### Finding the strain along [100] under uniaxial stress that gives V2PtP2Br2 (C2/m) a chosen transverse strain

The aim is to find the strain along [100] under uniaxial stress at which V2PtP2Br2 (C2/m) has a transverse strain of 0.90 %, within 0.09 %. Each run is a SevenNet-l3i5 calculation in SevenNet. The search is limited to the settings -2, -1, +1 and +2 %, since runs are possible there and nowhere else.

Starting at −1 %, the calculation gives 0.45 %.

The current result is too low, and a crystal that is stretched in one direction usually shrinks across it. The search therefore continues with −2 %, which gives 0.93 %.

This is within the tolerance, and the search ends after two runs.

By interpolation, the setting for exactly 0.90 % is about −1.94 %.